## Finding the biaxial strain in the (001) plane at which ZrO2 (P2_1/c) attains a chosen in-plane stress

Using PBEsol in VASP, I searched for the biaxial strain in the (001) plane at which the calculated in-plane stress of ZrO2 (P2_1/c) equals -8.310 GPa to within 1.000 GPa. Calculations can be carried out only at the following settings: -3, -1.5, +1.5 and +3 %.

I began at -3 % and obtained -11.998 GPa. Given that more stretching needs more tensile stress, and that the value so far was too low, the appropriate next setting was +1.5 %. At this setting I found 5.728 GPa. The last two runs, joined by a straight line, point to about -2.1 %. At -1.5 %, the closest available setting, I obtained -6.116 GPa. Neither -3 % nor -1.5 % brought the result within the tolerance, although these adjacent settings bracket the target of -8.310 GPa. The best of the two is -1.5 %, at -6.116 GPa. By linear interpolation, the target would be met at approximately -2.1 %.